# A crystal with a target minimum direct gap among crystals that contain selenium

Among 16 crystals that contain selenium, a crystal with a minimum direct gap of 1.60 eV is sought, with a tolerance of 0.08 eV. Each candidate is calculated in turn, using PBE+D3(BJ) in VASP 6.6.1. The crystal structures had been relaxed with PBEsol before these calculations.

For all candidates, the mean atomic mass is known in advance. It is listed in the following table.

| candidate | structure | mean atomic mass (u) |
|---|---|---|
| GaCuSe2 | I-42d | 72.8 |
| LiAgSe3C | Cc | 60.6 |
| RbSeCF3 | P2_1/c | 38.9 |
| Zn3Hg2SeS4 | R3m | 80.5 |
| Mg7PbTe2Se6 | Amm2 | 69.1 |
| ZnCd2SeS2 | Imm2 | 72.2 |
| Zn2SeS | R3m | 60.4 |
| Cu2HgSiSe4 | I-4 | 84.0 |
| Zn3BeSeS3 | P3m1 | 47.5 |
| Zn5Se4S | R3m | 67.5 |
| ZnCdTeSe | Pmm2 | 96.1 |
| Mg2Zn3Se5 | R3m | 64.0 |
| Cd3Te2Se | I-4m2 | 111.9 |
| Zn4TeSeS2 | P3m1 | 66.5 |
| Sn2SeS3 | Imm2 | 68.8 |
| Cd3HgSe2S2 | Pmm2 | 95.0 |

For crystals that contain selenium, earlier results link mean atomic mass and minimum direct gap. Those with a higher mean atomic mass mostly have a smaller minimum direct gap. This relation guides the choice.

Sn2SeS3 is calculated first. The result is 0.68 eV. Since the result is too low, Zn3BeSeS3 is chosen next for its lower mean atomic mass of 47.5 u. It yields 2.06 eV. Line through the last two results: mean atomic mass ≈ 54.6 u. Nearest candidate left is Zn2SeS at 60.4 u. It gives 1.55 eV. With this result, the target of 1.60 eV is met within the tolerance. The crystal sought has thus been found.